**The biaxial strain in the (0001) plane at which Al2Ga3N5 (R3m) reaches a given minimum direct gap**

This part of the data set asks at which biaxial strain in the (0001) plane the minimum direct gap of Al2Ga3N5 (R3m) reaches 2.34 eV, within 0.01 eV. The answer comes from calculations with PBEsol in VASP 6.6.1. Within this data set, results can only be looked up at -0.75, 0, +0.75 and +1.5 %.

The first setting tried is 0 %, and the result is 2.31 eV. This is too low. With one run it is not yet clear which way to go, so a second run is made at −0.75 %. It gives 2.35 eV. Since this falls within the tolerance, the search is complete.